Goal: a maximum atomic spin moment of 1.574 μB for FeCoB2 (I-4m2), within 0.006 μB, by choice of biaxial strain in the (001) plane. The runs are done with PBE in Quantum ESPRESSO. Only the settings -2.25, -1.5, -0.75 and 0 % are available for runs.

The search begins at 0 %, with a result of 1.647 μB. The first result, taken at an end of the range, was too high. This leaves only one direction open. Running with -0.75 % gives 1.614 μB.

A straight line through the last two points hits the target at about -1.66 %. At -1.5 %, the closest available, we obtain 1.573 μB. This falls within the tolerance. The search is complete after three runs.

The table below lists all runs described above, in the order in which they were made.

| strain (%) | max. spin moment of an atom (μB) |
|---|---|
| 0 | 1.647 |
| -0.75 | 1.614 |
| -1.5 | 1.573 |